### Search over pressure for a target minimum direct gap of CS2 (Pbcn)

The aim is a minimum direct gap of 3.071 eV for CS2 (Pbcn), within 0.030 eV, and the pressure needed for it is determined by calculation (r2SCAN+D3(BJ), GPAW 26.7.0). The structures used here had been relaxed beforehand with HSE06+D3. The runs are limited to 0, 0.5, 1, 1.5 and 2 GPa, and no other settings can be calculated.

A first run was made at 1.5 GPa, giving 2.974 eV.

A second run at 1 GPa was needed, because the value was too low and one run alone gives no direction. It yielded 3.072 eV.

As the target is reached within the tolerance, the search is stopped. Two runs were made in all.

From interpolation between the runs, exactly 3.071 eV is estimated to occur at about 1.005 GPa.